To find out which biaxial strain in the (0001) plane brought the band gap of LaAlO3 (R-3c) to 6.457 eV (within 0.010 eV), I did a series of calculations in VASP with r2SCAN0. I used structures that had been relaxed beforehand with PBEsol. Only the settings -2, -1, 0, +1 and +2 % were available for runs, so I could not check anything in between.

The first run, at −1 %, gave 6.570 eV. This was too high. With only one result I could not tell which way to move, so the second run was at −2 %, giving 6.455 eV. That matched the target of 6.457 eV within the tolerance, so I stopped.